For 13 crystals of space group P-6m2 that contain sulfur, a density of 6.36 g/cm³ is sought, within 0.10 g/cm³. One candidate at a time is calculated, using LDA in the unnamed plane-wave code.

The mean atomic mass of each candidate is available beforehand. It is shown here.

\begin{tabular}{lr}
\hline
candidate & mean atomic mass (u) \\
\hline
NbW2MoSe4S4 & 83 \\
NbReS4 & 68 \\
TaMo2SnSe6S2 & 86 \\
ZrReS4 & 68 \\
NbMoSe2S2 & 68 \\
ReSnS4 & 72 \\
TaMo2SnS8 & 62 \\
Y2Te2S & 93 \\
TiNbW2Se4S4 & 79 \\
ReW2MoS8 & 76 \\
TaNbW2Se4S4 & 90 \\
ZrMoS4 & 53 \\
NbMoS4 & 53 \\
\hline
\end{tabular}

Earlier results for crystals of space group P-6m2 that contain sulfur show that those with a higher mean atomic mass mostly have a higher density. This is used to guide the choice. The first candidate is ZrMoS4. Its density comes out as 4.64 g/cm³. This is too low. So a crystal with a higher mean atomic mass is taken next: ReSnS4, with 72 u. It gives 6.33 g/cm³. This is the crystal that was looked for, and the search ends.